Finding the share of Ge replaced by Si at which Pt2Ge (P-62m) reaches a target lattice parameter a

The question is which share of Ge replaced by Si gives Pt2Ge (P-62m) a lattice parameter a of 6.487 Å, with a tolerance of 0.010 Å. PBEsol calculations in VASP 6.6.1 settle it. The available settings are 0, 33.3, 66.7 and 100 %. No other setting can be run.

First, 33.3 %: the run gives 6.671 Å. That is too high, and one run does not show which way to go, so a second run follows at 0 %. It gives 6.786 Å. A linear estimate puts the target at roughly 87 %, so the next run is at 100 %, the closest setting. It gives 6.491 Å. That result is within the tolerance, and the search stops after three runs.

The table below lists every run described above, in the order in which they were made.

| share replaced (%) | a (Å) |
|---|---|
| 33.3 | 6.671 |
| 0 | 6.786 |
| 100 | 6.491 |